Shear strain between [010] and [001] as a control on the effective electron mass of BaSrZr2O6 (Amm2)

For BaSrZr2O6 (Amm2), the question is which shear strain between [010] and [001] yields an effective electron mass of 0.57 mₑ within 0.01 mₑ. Calculations with PBEsol, carried out in VASP 6.6.1, provide the answer. It should be kept in mind that the calculations were restricted to 0, +1.5, +3 and +4.5 %.

At 0 %, the initial run returns 0.52 mₑ.

With the extreme setting already giving too low a value, the search can only proceed in one direction. The next run therefore uses +3 %, and the value it gives is 0.59 mₑ.

A linear estimate from the last two results places the target near +2.1 %. We therefore run at +1.5 %, the closest available setting, and obtain 0.57 mₑ.

That result is close enough to the target, so no further runs are needed. In total the search took three runs.